## Search over share of Cd replaced by Zn for a set band gap in BeCdTeSe (P3m1)

We want the share of Cd replaced by Zn that brings the band gap of BeCdTeSe (P3m1) to 2.686 eV, give or take 0.007 eV. Calculations with TASK, run in GPAW, are used to find it. Before these calculations, all structures were relaxed with PBEsol. Runs can only be done at 0, 33.3, 66.7 and 100 %. Nothing in between is available.

Starting at 100 %, the result is 2.705 eV. Value too high on the first run, at the limit of the range. With only one side left to try, 66.7 % is the obvious next step. It returns 2.685 eV. That is within the tolerance of the target, so the search stops here after two runs.